### Locating a chosen formation energy within crystals that contain germanium

This section describes how I searched 13 crystals that contain germanium for a formation energy of 0.36 eV/atom (within 0.07 eV/atom), computing the formation energy for each candidate in turn with PBE in SIESTA 5.4.2.

From earlier calculations, I have the following values of volume per atom for the candidates.

```
candidate              volume per atom (Å³)
Ga4Ge3 (C2/m)                        20.557
Nb3Ge (Pm-3n)                        17.360
GeO2 (P4_12_12)                      15.130
Mg2ZnGe (Cmcm)                       19.100
W3Si5Ge (Cm)                         14.081
Ge3N4 (P6_3/m)                       13.004
HfNiGe (half-Heusler)                16.792
ZrHfCo4Si2Ge2 (Amm2)                 14.193
SrCaHfGeO6 (F-43m)                   12.557
Ni2Ir2SiGe3 (Pm)                     14.616
Nb3GeSnC3 (Pm)                       17.564
Ti3NbSi2Ge2 (Pmm2)                   16.037
Ge3Sn4C (Pm)                         27.018
```

Earlier results for crystals that contain germanium show that those with a larger volume per atom mostly have a higher formation energy. I used this to guide the choice of the next candidate.

The first candidate is Mg2ZnGe, whose formation energy comes out as -0.10 eV/atom. Because this is too low, I picked Ga4Ge3 next, with a larger volume per atom (20.557 Å³). The calculation yields 0.13 eV/atom. Since the result falls short of the target, the next candidate has a larger volume per atom. I took Ge3Sn4C (27.018 Å³) and obtained 0.41 eV/atom. That is within the tolerance of the target, and I stopped the search at this crystal.